Which of 8 crystals that contain carbon has a density of 2.439 g/cm³, within 0.400 g/cm³? The density is calculated for one candidate at a time, with PBE in the unnamed plane-wave code.

The mean atomic mass of each candidate is already known:

```
candidate	mean atomic mass (u)
Ti2WC3 (P-3m1)	52.6
WC (P-6m2)	97.9
Zr3CdC (Pm-3m)	79.6
Cd2C (P6/mmm)	78.9
LaC (zinc blende)	75.5
WC (CsCl type)	97.9
BC (I4_122)	11.4
PtC3 (Cu3Au type)	57.8
```

Earlier results for crystals that contain carbon help here. In these, the density is mostly higher when the mean atomic mass is higher.

1. Cd2C is calculated first. Its density is 6.923 g/cm³.
2. Above the target. The next candidate, Ti2WC3, has a lower mean atomic mass of 52.6 u. It gives 8.530 g/cm³.
3. Ti2WC3 went the wrong way, against the rule of thumb. The mean atomic mass alone does not decide the result. We continue. Since the value is too high, BC is tried next, having a lower mean atomic mass of 11.4 u. It yields 2.207 g/cm³.

So this is the crystal we wanted. It meets 2.439 g/cm³.